# Finding a crystal with a chosen band gap among crystals that contain magnesium

The search looks among 11 crystals that contain magnesium for one with a band gap of 1.845 eV, to within 0.200 eV. Candidates are calculated one after the other with mBJ in VASP. Before these calculations, the structures were relaxed with a different method, PBEsol. For each candidate, the mean atomic mass is already known:

| candidate | mean atomic mass (u) |
|---|---|
| Mg6ZnSe7 (R-3m) | 55 |
| MgSnN2 (P3m1) | 43 |
| Mg8TeSe4S3 (R-3m) | 46 |
| Mg2ZnCdO4 (P4/mmm) | 36 |
| Mg2FeNiF8 (Immm) | 26 |
| Mg2AlGa3O8 (R-3m) | 29 |
| Mg2ZnO3 (P-3m1) | 27 |
| MgGeO3 (R-3) | 29 |
| MgSnBi2O6 (P4/mmm) | 66 |
| LiMgAs (half-Heusler) | 35 |
| Mg3ZnSe4 (R-3m) | 57 |

Among crystals that contain magnesium, a higher mean atomic mass has mostly gone with a smaller band gap in earlier results, and the search uses this as a guide. The first candidate is Mg8TeSe4S3, with a band gap of 2.284 eV. Too high, so Mg6ZnSe7 is tried next, with a higher mean atomic mass of 55 u. Its result is 2.092 eV. The result is above the target. The next candidate, Mg3ZnSe4, has a higher mean atomic mass of 57 u and gives 1.965 eV. Since the value is within the tolerance, this crystal is the answer, and no further crystals need to be checked.